## Matching a target maximum zone-centre phonon frequency without LO shift among crystals of space group P-4m2 that contain selenium

The aim is to find, among 9 crystals of space group P-4m2 that contain selenium, one whose maximum zone-centre phonon frequency without LO shift is 151.3 cm⁻¹ within 7.0 cm⁻¹. Candidates are done one at a time, with r2SCAN in VASP.

The candidates and their volumes per atom from earlier calculations are listed in the table.

```
candidate  volume per atom (Å³)
HgCdSe2                    29.3
Hg2SeS                     27.9
Cd2TeSe                    32.0
Mg2SeS                     24.3
InCuSe2                    24.6
CsKCdSe2                   35.6
Be4Te3Se                   21.3
Cd2SeS                     27.2
Hg4Te3Se                   34.1
```

Earlier results on crystals of space group P-4m2 that contain selenium give a trend. Where the volume per atom is larger, the maximum zone-centre phonon frequency without LO shift is mostly lower. The choice of candidate follows it.

The search starts with Be4Te3Se, whose maximum zone-centre phonon frequency without LO shift is 551.6 cm⁻¹.

The result is above the target, so a crystal with a larger volume per atom comes next. This is CsKCdSe2, with 35.6 Å³. Its result is 142.4 cm⁻¹.

The linear estimate from the last two results is a volume per atom of about 35.3 Å³. Among the remaining candidates, Hg4Te3Se is nearest, with 34.1 Å³. The result is 146.7 cm⁻¹.

This crystal is the one sought. No further candidates need checking.